For ZrTiS4 (P-4m2), the aim is to find the pressure at which the change in volume per atom comes to -6.037 % within 0.400 %. Calculations with LDA, carried out in GPAW, settle the matter. At our disposal are runs at the settings 4, 8, 12 and 16 GPa and at no others, and it is within this set that the answer has to be found.

We begin at 16 GPa, where the calculation gives -10.913 %. Since the first run used a boundary setting and fell short of the target, there was no choice about the direction in which to proceed. The following run, with 8 GPa, gave -6.264 %. The value is within the tolerance, so the search stops at this point.